# A screen of crystals that contain scandium by bulk modulus

The aim is to find, among 15 crystals that contain scandium, a crystal whose bulk modulus is 62.67 GPa to within 5.00 GPa. Candidates were calculated one after another using SevenNet-0 in SevenNet. For each candidate, the volume per atom has already been calculated. These values are collected below.

| candidate | structure | volume per atom (Å³) |
|---|---|---|
| CuScO2 | R-3m | 13.05 |
| Sc3Zn2AlO8 | R-3m | 11.62 |
| ScAlIn2O6 | R3 | 11.63 |
| Sc2Zr2O7 | Fd-3m | 12.48 |
| ScInN2 | P-4m2 | 15.30 |
| Y6ScAlN8 | C2/m | 13.64 |
| ScGa2InS6 | R3 | 20.34 |
| YSc2AlInN5 | C2/m | 11.89 |
| Sc2TaNbAgAu | Cm | 19.59 |
| ScCd | CsCl type | 22.30 |
| Sc2SeO2 | I4/mmm | 14.98 |
| Sc2AlInN4 | P4/mmm | 11.30 |
| ScGeSbTe4 | Cccm | 31.00 |
| Sc2Al2SiO8 | C2/m | 10.41 |
| ScTiCo4 | F-43m | 12.81 |

In earlier results for crystals that contain scandium, crystals with a larger volume per atom have mostly shown a lower bulk modulus. This observation is used to choose among the candidates.

The value obtained for CuScO2, the starting candidate, is 130.55 GPa.

To lower the result, a candidate with a larger volume per atom is needed. ScGa2InS6, at 20.34 Å³, gives 74.47 GPa.

Linear estimate from the last two points: target at a volume per atom of about 21.87 Å³. Closest remaining candidate: ScCd, at 22.30 Å³. Result: 63.61 GPa.

Since the value is within the tolerance, this crystal is identified as the one sought, and no further candidates need to be examined.